The task: find the pressure that gives Ba2SrO3 (Cmcm) a lattice parameter b of 6.32 Å, within 0.01 Å. We calculate with PET-OMat-S in UPET. Only a fixed set of settings is available: 0, 1.5, 3, 4.5 and 6 GPa.

Run one uses 0 GPa and yields 6.50 Å. Here pressure usually shortens the lattice parameters. Our result is too high, so 1.5 GPa is the sensible next step. It yields 6.45 Å. The linear estimate from the last two runs is about 5.4 GPa. The nearest setting we can use is 6 GPa. The result is 6.32 Å. This meets the target of 6.32 Å. The search ends.